The target is a volume per atom of 25.49 Å³, within 0.70 Å³. There are 12 crystals that contain cadmium to choose from. Candidates are calculated one by one, using PBEsol in VASP 6.6.1.

The table lists the mean atomic mass of each candidate. These values are already known.

| candidate | structure | mean atomic mass (u) |
|---|---|---|
| ZnCdSe2 | Pmn2_1 | 84 |
| CaCd3O4 | Pm-3m | 55 |
| Cd3TeSe2 | Cmc2_1 | 104 |
| Cd2Si2Sb3As | C2 | 90 |
| Mg2CdCoO4 | Pm | 35 |
| Zn4CdS5 | R3m | 53 |
| MgCd2HgTe2S2 | Cm | 96 |
| Mg3Zn2CdS6 | C2 | 42 |
| Ba2CdO3 | Pnma | 73 |
| Na2Cd3Se4 | P-43m | 78 |
| Cd4HgTe4S | Imm2 | 119 |
| ZnCdSi2O6 | R3 | 33 |

Earlier results cover crystals that contain cadmium. In them, the volume per atom is mostly larger where the mean atomic mass is higher. This helps decide which candidate to try.

Mg2CdCoO4 is calculated first. The result is 12.77 Å³. The value falls short. So the search moves to a higher mean atomic mass. Next is ZnCdSe2, with 84 u. It yields 25.15 Å³. The search ends here. This crystal is the one sought.